A crystal with the wanted minimum direct gap among films with (100) faces

To find a minimum direct gap of 0.61 eV within 0.10 eV among 13 films with (100) faces, we calculated the candidates one at a time with PBEsol in GPAW 26.7.0.

Here is the mean nearest-neighbour distance for each candidate, taken from earlier calculations.

```
candidate       crystal structure    film  mean nearest-neighbour distance (Å)
KLaTiO4(100)               P4/nmm   7.6 Å                               2.0889
BaZnAsF(100)               P4/nmm   6.3 Å                               2.4960
BaCdPF(100)                P4/nmm   6.4 Å                               2.5437
SnO2(100)                  rutile   7.2 Å                               2.0244
Ga3In2As5(100)                 C2  18.5 Å                               2.5132
CuAgS(100)                   Cmcm   5.9 Å                               2.2610
ZrTiO4(100)                Pmn2_1   3.9 Å                               1.8370
HfTiO4(100)                 I-4m2   3.9 Å                               1.8963
NaZnP(100)                 P4/nmm  10.0 Å                               2.5837
ZrO2(100)                P4_2/mnm   9.7 Å                               1.9993
Pb5Te2Se3(100)               C2/m  19.1 Å                               2.9559
LiCuS2(100)                  Pnnm  11.7 Å                               2.2900
LiAlBr4(100)                 Cmmm   8.4 Å                               2.4155
```

Among films with (100) faces, a larger mean nearest-neighbour distance has mostly gone with a smaller minimum direct gap in earlier results, and the search uses that as a guide.

First up is HfTiO4(100). Its minimum direct gap comes out at 3.99 eV. That is too high, so next comes a crystal with a larger mean nearest-neighbour distance: NaZnP(100), at 2.5837 Å. It gives 0.59 eV. So this is the crystal we were looking for.